## Biaxial strain in the (010) plane as a route to a target in-plane stress in Ca2Ga3Ag3 (Pm)

At which biaxial strain in the (010) plane does the in-plane stress of Ca2Ga3Ag3 (Pm) reach −1.194 GPa, within 0.200 GPa? Calculations with PET-OMat-S in UPET 0.3.1 answer this. Only -3, -1.5, +1.5 and +3 % are possible as settings for the runs.

A first run at −3 % gives −2.366 GPa. So far the result is too low. It is known that more stretching needs more tensile stress. This points to −1.5 % as the next setting, which gives −1.065 GPa. This result is close enough to the target, so no further run is needed. Between the runs, the value would be exactly −1.194 GPa at about −1.65 %, by interpolation.